At which strain along [111] under uniaxial stress the mean nearest-neighbour distance of BeSe (zinc blende) reaches 2.2314 Å, within 0.0008 Å, is determined below by a series of GFN1-xTB calculations in tblite. The available runs are restricted to the settings -1.5, -0.75, 0, +0.75 and +1.5 %.

The search starts at 0 %, where the result is 2.2273 Å. It is known that stretching a crystal usually moves its atoms apart. With the present value too low, the appropriate next setting is +1.5 %, and it gives 2.2314 Å. The result agrees with the target of 2.2314 Å within the tolerance, so no further run is needed.